The aim here is to find the pressure for which PdPt5SiGe2 (Amm2) has a lattice parameter b of 11.358 Å, within 0.005 Å, using PET-OMAD-S calculations in UPET. Runs are limited to 0, 3, 6 and 9 GPa, and no intermediate settings are available.

We begin at 0 GPa, which gives 11.395 Å. Physically, pressure usually shortens the lattice parameters. As the value so far is too high, the next run was made with 3 GPa, which yields 11.358 Å. The deviation from the target is now within the tolerance. In all, two runs were made.